Matching a wanted transverse speed of sound across crystals of space group Pmm2

Which of 9 crystals of space group Pmm2 has a transverse speed of sound of 1.9 km/s within 0.1 km/s? Transverse speed of sound is calculated one candidate at a time with SevenNet-l3i5 in SevenNet 0.13.0. Each candidate with its mean atomic mass, known beforehand:

<table>
<tr><th>candidate</th><th>mean atomic mass (u)</th></tr>
<tr><td>Ge7Pb</td><td>89</td></tr>
<tr><td>BaSrTiSnO6</td><td>49</td></tr>
<tr><td>Co2Ni2CuPd3</td><td>77</td></tr>
<tr><td>CuAg5Sn2</td><td>105</td></tr>
<tr><td>Ti2WMoSi4</td><td>61</td></tr>
<tr><td>Zn2Be2TeSe3</td><td>64</td></tr>
<tr><td>IrRu11</td><td>109</td></tr>
<tr><td>MnCoNi3Pd3</td><td>76</td></tr>
<tr><td>Ni3Ag2AuSn2</td><td>103</td></tr>
</table>

In earlier results for crystals of space group Pmm2, mean atomic masses and transverse speeds of sound mostly move in opposite directions: a higher mean atomic mass usually means a lower transverse speed of sound. This guides the choice. Ti2WMoSi4 first. Its transverse speed of sound comes out as 3.0 km/s. The value is above the target, so the next candidate has a higher mean atomic mass. This is Ge7Pb (89 u), which gives 1.9 km/s. This crystal is the one looked for, and the search ends here.